Question: at which pressure does the lattice parameter c of InTlSeS (P4/mmm) reach 5.705 Å, within 0.002 Å? Calculations with PET-OMAD-S in UPET answer it. Runs are possible only at 0, 0.5, 1 and 2 GPa.

The first try uses 2 GPa and yields 5.672 Å. The value so far is too low. Since pressure usually shortens the lattice parameters, the next run uses 0.5 GPa. It gives 5.706 Å.

At 0.5 GPa, with 5.706 Å, the target of 5.705 Å is met. The search takes two runs. To reach 5.705 Å exactly, interpolation suggests a setting of about 0.544 GPa.